For ThBi2 (P4/nmm), the pressure is adjusted until the calculated volume per atom lies within 0.090 Å³ of 32.026 Å³. All runs use r2SCAN+SOC in the unnamed code. The set of permitted settings is restricted to 0, 1, 2 and 4 GPa.

Run 1: at 1 GPa, result 31.741 Å³.

Present result: too low. Relevant relation: pressure lowers the volume per atom. Next setting: 0 GPa. Result at 0 GPa: 32.200 Å³. Settings 0 GPa and 1 GPa are adjacent, and the target 32.026 Å³ falls between their results. Neither lies within the tolerance. Closest setting: 0 GPa, with 32.200 Å³. Estimated setting for the target, by linear interpolation: about 0.4 GPa.